This entry seeks the strain along [010] under uniaxial stress at which CuPtAsS2 (Cmc2_1) has a mean nearest-neighbour distance of 2.2782 Å. A deviation of 0.0009 Å is accepted. The runs use PBEsol in the unnamed plane-wave code. Only the settings -2.4, -1.2, 0, +1.2 and +2.4 % are available for runs.

A first calculation at +2.4 % yields 2.2877 Å. The result up to now is too high. The relevant fact is that stretching a crystal usually moves its atoms apart. This points toward +1.2 %. At +1.2 % the value is 2.2827 Å.

Drawing a straight line through the last two results gives about +0.1 %. The closest setting available is 0 %. It yields 2.2780 Å. This lies within the tolerance, and the search ends.

The table below lists all runs in the order in which they were made.

| strain (%) | mean nearest-neighbour distance (Å) |
|---|---|
| 2.4 | 2.2877 |
| 1.2 | 2.2827 |
| 0 | 2.2780 |